Using FLEUR and PBE, the density of states near the Fermi level is calculated for candidates from a set of 9 crystals that contain strontium, one at a time, until a value within 0.02 states/eV per atom of 0.22 states/eV per atom is found. The geometries are those obtained from an earlier relaxation with PBEsol. Each candidate is listed with its mean atomic mass, which does not need to be calculated.

| candidate | structure | mean atomic mass (u) |
|---|---|---|
| Sr2TiNbO6 | Fm-3m | 41.20 |
| SrPt2 | cubic Laves | 159.26 |
| Sr2FeCoO6 | P4/mmm | 38.60 |
| BaSrRu2O6 | Amm2 | 52.31 |
| Sr2ZrRuO6 | I4/m | 46.35 |
| Sr2CoWO6 | Fm-3m | 51.40 |
| SrMnPt | Imma | 112.55 |
| Sr2MnFeO6 | P4/mmm | 38.20 |
| SrSi | Cmcm | 57.85 |

Among crystals that contain strontium, a higher mean atomic mass has mostly gone with a higher density of states near the Fermi level in earlier results. The next candidate is chosen on this basis. For SrPt2, the first crystal calculated, the density of states near the Fermi level comes out as 0.67 states/eV per atom. The value is too high. SrSi, with its lower mean atomic mass of 57.85 u, is calculated next and yields 0.37 states/eV per atom. Since the value exceeds the target, the search moves to a lower mean atomic mass. Sr2MnFeO6, at 38.20 u, gives 0.21 states/eV per atom. The search is complete: the crystal sought has been identified after three runs.